Matching a required density within a set of crystals that contain nitrogen

Let us find, among 14 crystals that contain nitrogen, one whose density is 5.827 g/cm³ within 0.100 g/cm³. We calculate the candidates one by one with PET-MAD-S 1.6 in UPET 0.3.1. Each candidate's mean atomic mass is known in advance and listed here.

| candidate | structure | mean atomic mass (u) |
|---|---|---|
| GaInN2 | R3m | 53.1 |
| Al2Ga2As3N | R3m | 54.0 |
| SnSeSN2 | I-4m2 | 51.6 |
| Sc3Ga2N5 | I4/mmm | 34.4 |
| In5BN6 | Cm | 55.7 |
| ScAlIn4N6 | Cm | 51.3 |
| Hf2Ti3SiCN3 | Imm2 | 58.3 |
| Zr2HfAl2N5 | R-3m | 48.5 |
| MgSiN2 | P-6m2 | 20.1 |
| Zr4AlSiN2 | P-6m2 | 56.0 |
| Ga2B3P2N3 | Cm | 27.6 |
| YScInN3 | Amm2 | 48.5 |
| Zr3Mo3C2N4 | P-3m1 | 53.5 |
| GaInSbN | R3m | 80.1 |

For crystals that contain nitrogen, earlier results show the mean atomic mass and the density mostly rising together, so a higher mean atomic mass suggests a higher density. That guides our choice.

1. The first candidate is SnSeSN2. Its density comes out as 5.520 g/cm³.
2. Being below the target, the result points to a higher mean atomic mass. For Al2Ga2As3N (mean atomic mass 54.0 u), the calculation gave 4.515 g/cm³.
3. The value for Al2Ga2As3N went the wrong way. This shows that the mean atomic mass is only a rough guide. Since the result is too low, Hf2Ti3SiCN3 comes next. Its mean atomic mass of 58.3 u is higher. The calculation gives 7.532 g/cm³.
4. Drawing a straight line through the last two points, we expect the target near a mean atomic mass of 55.9 u. The closest candidate left is Zr4AlSiN2, at 56.0 u. Its result is 5.809 g/cm³.

The result is close enough, so the search can stop here with this crystal.